Question: which of these 12 crystals of three elements reaches a minimum direct gap of 3.07 eV, within 0.09 eV? We answer it with LDA (VWN) in FLEUR MaX-R8.1, one candidate per run. We did not relax the structures with the same method. The relaxation was done before, with PBEsol. The table below lists the known mean atomic mass of each candidate.

```
candidate	structure	mean atomic mass (u)
Ca2NCl	R-3m	32.40
Si3PbC4	Pmm2	42.44
Al2CS	P3m1	24.51
CrIn6O12	R-3	49.10
BaSnO3	cubic perovskite	60.81
ScAuGe	half-Heusler	104.85
TiSiC2	R3m	24.99
MgCdSe2	P3m1	73.66
Na2PtH6	Fm-3m	27.46
MgTiO3	R3m	24.03
InAgO2	P6_3/mmc	63.67
GaInP2	P-4m2	61.62
```

Which candidate comes next? For crystals of three elements, earlier results help. A higher mean atomic mass there mostly means a smaller minimum direct gap.

First we calculate Al2CS. Its minimum direct gap is 2.24 eV.

Too low. We move to a lower mean atomic mass and choose MgTiO3, whose mean atomic mass is 24.03 u. The result is 3.12 eV.

This matches the target of 3.07 eV. The search ends here.